PBEsol calculations in the unnamed plane-wave code are used to find the share of Cu replaced by Ni at which Cu (fcc) has a longitudinal speed of sound of 5.6 km/s, to within 0.1 km/s. The available settings are 25, 50, 75 and 100 %, and no runs can be made at other values.

Initial setting 75 % gives 6.0 km/s. The value is above the target, and the direction is not yet known. Second run at 25 % gives 5.3 km/s. The last two points put the target near 46 % on a straight line. Run at 50 %, the nearest available, gives 5.6 km/s. That is near enough to 5.6 km/s, so the search ends after three runs.